We look for the strain along [0001] under uniaxial stress that gives ScFeBi2O6 (R3) a transverse strain of 0.11 %, to within 0.03 %, using PBEsol in the unnamed plane-wave code. The setup allows runs at -1.5, -0.75, +0.75 and +1.5 % and at no other settings.

First run at −1.5 %: 0.26 %.

So far the value is too high, and a crystal that is stretched in one direction usually shrinks across it. This points to −0.75 % as the next setting. It gives 0.13 %.

The result falls within the tolerance, and the search ends.